For TiNiSi (Pnma), we search for the pressure that brings the lattice parameter a to 6.0362 Å, within 0.0050 Å. Each run uses PBEsol in SIESTA. Only the settings 0, 3, 6 and 9 GPa are available for a run, and the search stays within them.

Starting at 9 GPa, we find 6.0050 Å. At this point the value is too low. The next run uses 6 GPa, because pressure usually shortens the lattice parameters, and it gives 6.0362 Å. That is close enough to the target of 6.0362 Å, and the search ends here.